For Ba2TiMoO6 (P4/mmm), the aim is to find the strain along [110] under uniaxial stress at which the mean nearest-neighbour distance comes to 2.1451 Å, within 0.0020 Å, using PBEsol calculations in VASP. Only the settings -3.6, -2.4, -1.2 and 0 % were available for the runs.

A first run is made at −1.2 % and gives 2.1501 Å.
It is known that stretching a crystal usually moves its atoms apart. With the present value too high, the next run therefore uses −3.6 %, which yields 2.1288 Å.
With the target bracketed by the runs at −3.6 % and −1.2 %, the setting −2.4 % in between is chosen next. The result is 2.1393 Å.
Between the neighbouring settings −2.4 % and −1.2 %, the results bracket the target of 2.1451 Å without either falling inside the tolerance. The search therefore finds no suitable setting. Closest is −1.2 %, which gives 2.1501 Å, and a straight line between the two results meets the target at about −1.8 %.